This memo records a search for the pressure at which Al2Cu (I4/mcm) reaches a lattice parameter c of 4.726 Å, give or take 0.006 Å. All runs use PBEsol in GPAW. I can run the calculation at 0, 3, 6 and 9 GPa and at no other setting.

A first calculation at 0 GPa yields 4.842 Å. It is known that pressure usually shortens the lattice parameters. The value I have is too high, so I stepped to 3 GPa on the appropriate side and obtained 4.800 Å. The straight line through the last two results meets the target at about 8.3 GPa. At 9 GPa, the closest setting, the result is 4.726 Å. That meets the target within tolerance. I ended the search after three runs.